### Screening crystals that contain indium for one particular Debye temperature

Among 9 crystals that contain indium, we look for a Debye temperature of 385 K, within 7 K. Calculations with GFN1-xTB in tblite handle one candidate at a time.

Each candidate's volume per atom is already known from past calculations. The table gathers them in one place.

| candidate | structure | volume per atom (Å³) |
|---|---|---|
| In3TlAs3P | Amm2 | 28.3 |
| AlGa2In3P6 | Cm | 23.9 |
| GaIn4AsP4 | R3m | 25.8 |
| In6SbAs2P3 | P31m | 28.1 |
| Ga2InP3 | P6_3mc | 23.5 |
| In5As3P2 | Imm2 | 27.4 |
| In4AsP2N | R3m | 24.4 |
| Ga3InAs4 | P3m1 | 24.4 |
| Al8GaInP10 | Pm | 22.1 |

Among crystals that contain indium, a larger volume per atom usually goes with a lower Debye temperature. The search uses this as a guide.

We start with Al8GaInP10. The calculation gives 409 K.

This is above the target. A candidate with a larger volume per atom should help, and AlGa2In3P6 has one, at 23.9 Å³. Its result is 324 K.

The last two results define a straight line. It reaches the target at a volume per atom of roughly 22.6 Å³. Ga2InP3, at 23.5 Å³, is the nearest candidate left, and it gives 339 K.

The search ends here without a match. Judging by the results so far and the rule that guided the search, the wanted crystal should have a volume per atom between 22.1 Å³ and 23.5 Å³. None of the untried candidates falls in that range. The closest result came from Al8GaInP10, with 409 K.